# VSiGe (F222): adjusting biaxial strain in the (010) plane to reach a given mean nearest-neighbour distance

At what biaxial strain in the (010) plane does the mean nearest-neighbour distance of VSiGe (F222) reach 2.5479 Å, within 0.0030 Å? We answer this with LDA calculations in SIESTA. We can carry out calculations at 0, +0.8, +1.6 and +2.4 %, and at no other settings.

Starting at +0.8 %, we obtain 2.5114 Å. The value so far is too low. Since stretching a crystal usually moves its atoms apart, the next run uses +1.6 %, which gives 2.5302 Å.

From the last two runs, a linear estimate gives roughly +2.35 %. The run at +2.4 %, the closest available, yields 2.5490 Å. That meets the tolerance, and the search finishes after three runs.

The runs described above are listed below in the order in which they were carried out.

| strain (%) | mean nearest-neighbour distance (Å) |
|---|---|
| 0.8 | 2.5114 |
| 1.6 | 2.5302 |
| 2.4 | 2.5490 |